Using SevenNet-l3i5 in SevenNet 0.13.0, the density is calculated for candidates from a set of 13 crystals that contain molybdenum, one after another, until one reaches 8.8 g/cm³ within 0.3 g/cm³. For all candidates, the mean atomic mass is available in advance, as shown below.

```
candidate           mean atomic mass (u)
KAgMo2C2 (P-6m2)                    60.5
TaNbW2Mo2 (Aem2)                   138.9
CrMoO6 (P4mm)                       30.5
Al2WMoN4 (P3m1)                     48.7
AlRu2Mo (Heusler)                   81.3
MoC (zinc blende)                   54.0
TaNbCo9Mo (R3m)                     75.0
Ti2NbMo3N6 (P3m1)                   46.7
CoNiIrMo (Pmmm)                    101.4
Nb3Mo (Fm-3m)                       93.7
NbMo3 (Fm-3m)                       95.2
HfTiW2Mo2 (Imm2)                   131.0
Ni3Pt2MoSi6 (P4mm)                  69.2
```

Earlier results for crystals that contain molybdenum indicate that the mean atomic mass and the density mostly rise together. Candidates with a higher mean atomic mass are therefore expected to have a higher density.

The first candidate is Ti2NbMo3N6, whose density comes out as 7.6 g/cm³. Because the last result is too low, the search moves to a crystal with a higher mean atomic mass, namely KAgMo2C2 (60.5 u). The result is 6.2 g/cm³. Contrary to the rule of thumb, KAgMo2C2 gives a value further from the target. This shows that the mean atomic mass does not decide the outcome alone, and the search goes on. Since the result is below the target, a crystal with a higher mean atomic mass is chosen next. This is Nb3Mo, whose mean atomic mass is 93.7 u, and its result is 8.8 g/cm³. That result is within the tolerance, so this is the crystal that was sought.